At what pressure does the lattice parameter a of GaAuSe2 (P3m1) reach 4.21 Å, within 0.01 Å? Calculations with PBE in GPAW 26.7.0 answer this question. Calculations can be run only at the settings 0, 1, 2 and 3 GPa.

The first run, at 0 GPa, gives 4.27 Å. The value so far is too high. It is known that pressure usually shortens the lattice parameters. The next setting is therefore 1 GPa, on the side this points to. It gives 4.24 Å. A linear estimate from the last two runs puts the target near 2.0 GPa. We run at 2 GPa, the closest available setting, and obtain 4.22 Å. The tolerance is satisfied. The search therefore ends.